### Which biaxial strain in the (0001) plane gives the wanted minimum direct gap for Al3InO6 (R3)

The minimum direct gap of Al3InO6 (R3) should come to 5.50 eV, within 0.03 eV. The question is which biaxial strain in the (0001) plane achieves this. Runs with HSE06@PBE in GPAW are used to find out. The crystal structures were relaxed beforehand with PBEsol. Only -1.2, 0, +1.2 and +2.4 % can be used. Other settings are not available for runs.

The first run is at +2.4 %. It gives 5.05 eV. Run one sat at the edge of the available settings. It came out too low. The remaining candidates all lie on one side. Next is +1.2 %. Its value is 5.33 eV. The last two runs suggest, on a straight line, a setting of about +0.5 %. The nearest available one is 0 %. At 0 %, the value is 5.50 eV. The result meets the target of 5.50 eV within the tolerance. The search stops after three runs.